Finding the pressure at which Ga4SbAsP2 (I-4) reaches a target minimum direct gap

The aim of this numerical experiment is to find the pressure at which the minimum direct gap of Ga4SbAsP2 (I-4) reaches 0.73 eV, within 0.01 eV, using PBEsol calculations in VASP. The setup permits computations at 0, 1.5, 3 and 4.5 GPa, and no further settings are included in the series.

A first calculation at 0 GPa gives a value of 0.69 eV.

The extreme setting used in the first run produced a value that was too low, which leaves only one side of the range open. The run with 3 GPa follows and gives 0.81 eV.

A straight line through the last two runs reaches the target at about 1.0 GPa. The nearest available setting is 1.5 GPa, and there the calculation gives 0.76 eV.

The search ends without a setting that satisfies the tolerance. Settings 0 GPa and 1.5 GPa are neighbours and their results enclose the target of 0.73 eV, yet both miss it by more than allowed. Interpolating linearly between them places the target near 0.9 GPa, while the closest actual result, 0.76 eV, belongs to 1.5 GPa.